The question is which of 11 crystals of space group C2/m has a bulk modulus of 211 GPa, to within 5 GPa. The bulk modulus is calculated for one candidate at a time with PET-OMat-S in UPET.

The formation energy of each candidate is known from earlier calculations:

| candidate | formation energy (eV/atom) |
|---|---|
| Sc3Al3In2N8 | -1.0117 |
| NbMo5N6 | -0.5597 |
| CoNi4 | -0.0040 |
| Sc3AlInN5 | -1.3086 |
| YSc6InN8 | -1.6280 |
| MnFe2Co2 | 0.0116 |
| TaAg5 | 0.2028 |
| VNi4Mo | -0.1597 |
| Ni3Cu4 | 0.0211 |
| ScGaInN3 | -0.5161 |
| HfNb2CN2 | -1.1075 |

As a guide: in earlier results for crystals of space group C2/m, a higher formation energy usually came with a lower bulk modulus. First up is NbMo5N6, which gives 334 GPa. That is too high, so a crystal with a higher formation energy is next: TaAg5, whose formation energy is 0.2028 eV/atom. It gives 108 GPa. By a linear estimate the target sits at a formation energy of about -0.1447 eV/atom, so the next candidate is VNi4Mo, with -0.1597 eV/atom, the nearest of those left. Result: 211 GPa. That is the one. Three runs in all.